The task was to identify, among 11 crystals of space group Cmm2, a crystal with a mean nearest-neighbour distance of 2.0933 Å ± 0.0200 Å. I calculated candidates one by one using PBEsol in VASP.

For every candidate, the mean atomic mass was known beforehand. It is listed below.

```
candidate	mean atomic mass (u)
Nb2MoO8	37.3
Sc5Al2InN8	31.6
Si5GeSn2	56.3
Ba2SrTi3O9	43.3
ZrCo5IrGe6	78.0
TiSiSn2O8	36.8
HfTiV2O8	38.0
CdCuB4H16	10.7
Zr2SnPbO8	53.0
NbAu3Te2S2	125.4
Nb5W3	127.0
```

For crystals of space group Cmm2, earlier results show that a higher mean atomic mass mostly goes with a larger mean nearest-neighbour distance, and I choose the next candidate on that basis.

Starting candidate: NbAu3Te2S2, result 2.4472 Å.

To bring the value down, I picked ZrCo5IrGe6, with a lower mean atomic mass (78.0 u), and got 2.4272 Å.

The result is above the target. Next came Ba2SrTi3O9, with a lower mean atomic mass of 43.3 u, which gave 2.0832 Å.

For Ba2SrTi3O9 I obtained 2.0832 Å, which meets the target. In total I needed three runs.